Which of the crystals of three elements has the wanted maximum zone-centre phonon frequency without LO shift

We seek, among 10 crystals of three elements, a crystal with a maximum zone-centre phonon frequency without LO shift of 291.0 cm⁻¹. A deviation of 20.0 cm⁻¹ is accepted. Each candidate is calculated separately with PET-OMAD-S, using UPET.

Each candidate's volume per atom is available from earlier calculations. These values appear in the table that follows.

| candidate | structure | volume per atom (Å³) |
|---|---|---|
| Y3Mg2Al | P-3m1 | 25.02 |
| Na3LiBr4 | P-43m | 31.96 |
| PbBi2Te4 | I-4m2 | 35.08 |
| Na6TeC | Pmmm | 31.66 |
| Si7GeC8 | R3m | 10.54 |
| MgRuAs2 | R3m | 22.76 |
| WMoC | I-4m2 | 12.25 |
| InBiS2 | P2_1/m | 26.18 |
| LaOs2Si2 | I4/mmm | 17.57 |
| Hg5Se4S | I-4m2 | 28.10 |

Earlier results for crystals of three elements show a pattern. Those with a larger volume per atom mostly have a lower maximum zone-centre phonon frequency without LO shift. This guides the choice of candidates. The first candidate is Na6TeC. Its maximum zone-centre phonon frequency without LO shift comes out as 313.8 cm⁻¹. This is too high. The next candidate should have a larger volume per atom. We take Na3LiBr4, with a volume per atom of 31.96 Å³. It gives 282.5 cm⁻¹. This is the crystal we were looking for.